The task is to find the strain along [0001] under uniaxial stress at which Sn3SeS5 (P3m1) has a density of 4.851 g/cm³, within 0.010 g/cm³. The calculations use PBE+D3(BJ) in GPAW 26.7.0. Runs are possible only at -3, -1.5, 0, +1.5 and +3 %.

The search starts at 0 %. The result is 4.793 g/cm³.

So far the value is too low. It is known that stretching a crystal usually lowers its density. This points to -1.5 % as the next setting. The result is 4.851 g/cm³.

This meets the target of 4.851 g/cm³. The search took two runs.